**A search over the pressure for a target density of Y2MgGeS6 (P-6m2)**

This search targets a density of 3.7 g/cm³ (within 0.1 g/cm³) for Y2MgGeS6 (P-6m2) by varying the pressure. All runs use PET-MAD-S 1.6 in UPET. Only the settings 0, 2, 4 and 8 GPa could be computed, so the answer has to be chosen from among them.

My first run, at 0 GPa, gives 3.3 g/cm³. At this point my result was too low. It is known that pressure raises the density, so the next setting I chose was 4 GPa, and it yielded 3.5 g/cm³. Following a straight line through the last two runs, the target should lie near 8.0 GPa. The nearest available setting, 8 GPa, gives 3.7 g/cm³. The result agrees with 3.7 g/cm³ within the tolerance, which concluded the search. In total I made three runs.